The volume per atom of ScPdSb (half-Heusler) was calculated with UPET at the PET-OMAD-S level for several values of the pressure, until a value of 19.903 Å³ was reached within 0.100 Å³. No runs are possible at settings other than 0, 1.5, 3 and 6 GPa.

The first calculation, performed at 0 GPa, yielded 20.761 Å³. The value obtained so far was too high. Since pressure lowers the volume per atom, the search moved to 3 GPa, which gave 20.195 Å³.

The target is reached at about 4.5 GPa according to a straight line through the last two results. At 6 GPa, the closest available setting, 19.715 Å³ was found. The target of 19.903 Å³ falls between the results obtained with 3 GPa and 6 GPa, which are neighbouring settings, yet neither result lies within the tolerance. The nearer value, 19.715 Å³, corresponds to 6 GPa. An estimate of approximately 4.8 GPa is obtained by linear interpolation.